**Density of SiGe (Pmma) as a function of pressure**

For SiGe (Pmma), the pressure that gives a density of 4.172 g/cm³ within 0.010 g/cm³ is determined with SCAN, using GPAW. The available settings are limited to 0, 1.5, 3 and 6 GPa.

A value of 3.923 g/cm³ results from the initial run at 0 GPa. Because pressure raises the density, and the value so far is too low, the search was moved to 3 GPa. A value of 4.051 g/cm³ was found. By linear estimate, the target should be reached at about 5.8 GPa. The next run is therefore made at 6 GPa, which gives 4.168 g/cm³. The target of 4.172 g/cm³ is thereby met within the tolerance. No further runs are needed.